## Dependence of the lattice parameter a of NbWMo2S8 (P-6m2) on pressure, with a search for a set value

Calculations with LDA in the unnamed code serve to establish the pressure at which NbWMo2S8 (P-6m2) attains a lattice parameter a of 3.1591 Å, within 0.0009 Å. The available runs are restricted to the settings 0, 0.5, 1 and 1.5 GPa.

At 0 GPa, the first run yields 3.1611 Å.

As the current value is too high and pressure usually shortens the lattice parameters, the search moves to 0.5 GPa. The result there is 3.1568 Å. The results for 0 GPa and 0.5 GPa enclose the target of 3.1591 Å, but both miss it by more than the tolerance, and no other setting lies between them. The best available result is 3.1611 Å, for 0 GPa. A linear estimate puts the target at about 0.23 GPa.